**Mg4CdO5 (Immm): finding the right share of Mg replaced by Ca for a target lattice parameter b**

Here's the question. At what share of Mg replaced by Ca does the lattice parameter b of Mg4CdO5 (Immm) reach 4.556 Å, within 0.020 Å? We answer it with MACE-MPA-0 calculations in MACE 0.3.16. Runs are possible at 0, 25, 50, 75 and 100 %. That's the full list.

At 50 %, the result is 4.651 Å. That's our starting point.

We're above the target. Which way to move? One run can't say. So we try 25 %, and get 4.569 Å.

That is close enough to 4.556 Å. The search is done after two runs.